The question was which of these 14 films with (100) faces reaches a work function of 2.13 eV, give or take 0.08 eV. I worked through them one by one with PBEsol in GPAW 26.7.0.

Earlier calculations give the mean nearest-neighbour distance for each candidate, as follows:

\begin{tabular}{lrrr}
\hline
candidate & crystal structure & film & mean nearest-neighbour distance (Å) \\
\hline
V2Al5(100) & P4/mbm & 4.5 Å & 2.59 \\
Hf3Ge2(100) & P4/mbm & 10.7 Å & 2.69 \\
Ti2SiC(100) & Imm2 & 4.4 Å & 2.10 \\
HfSi(100) & Pnma & 10.2 Å & 2.54 \\
ZrAg(100) & P4/nmm & 5.2 Å & 2.86 \\
Ta2W5Si5Ge3(100) & – & 8 Å, Ta at the surface & 2.59 \\
CuAuBi(100) & P4/nmm & 6.3 Å & 2.68 \\
InCu2Au2Sn(100) & I4mm & 4.0 Å & 2.60 \\
Ta2W3Mo(100) & – & 10 Å, Mo at the surface & 2.68 \\
FeB2(100) & Pnma & 9.6 Å & 1.80 \\
Ga4In(100) & P4/nbm & 8.6 Å & 2.69 \\
Ba2Bi(100) & I4/mmm & 10.4 Å & 3.52 \\
AlInBAs3(100) & Imm2 & 7.6 Å & 2.30 \\
CoPdGe(100) & P4/nmm & 5.4 Å & 2.39 \\
\hline
\end{tabular}

Among films with (100) faces, a larger mean nearest-neighbour distance has mostly gone with a smaller work function in earlier results. I let that steer which candidate to try.

First up was AlInBAs3(100), at 4.57 eV. That was too high. I tried Ba2Bi(100) next, with a mean nearest-neighbour distance of 3.52 Å, which is larger, and found 2.16 eV. That makes this the crystal I was after, matching 2.13 eV closely enough.